At what biaxial strain in the (010) plane does the volume per atom of Na2SiO3 (Cmc2_1) come to 12.45 Å³, to within 0.03 Å³? I looked for it with PBEsol+D3, run in SIESTA 5.4.2. The settings available to me are -2.4, -1.2, 0, +1.2 and +2.4 %, and nothing in between.

I started at -2.4 %. That gives 12.27 Å³.

Right now the value is too low. Since stretching a crystal usually gives it more volume, I moved to -1.2 %. The value there is 12.44 Å³.

That is within the tolerance, so the search stops here.